Calculations with PBE in VASP 6.6.1 are used to find the strain along [11-20] under uniaxial stress at which ZrNbN2 (P-6m2) has a volume per atom of 11.59 Å³, within 0.01 Å³. No settings other than 0, +1.2, +2.4 and +3.6 % can be used for runs.

The search is started at 0 %, where 11.37 Å³ is obtained. Because stretching a crystal usually gives it more volume, and the value so far is too low, the search was moved to +1.2 %. A value of 11.44 Å³ was found. A linear estimate from the last two runs places the target at about +3.8 %. The run is made at +3.6 %, the nearest available setting, and gives 11.58 Å³. This lies within the tolerance of the target, and the search is stopped here.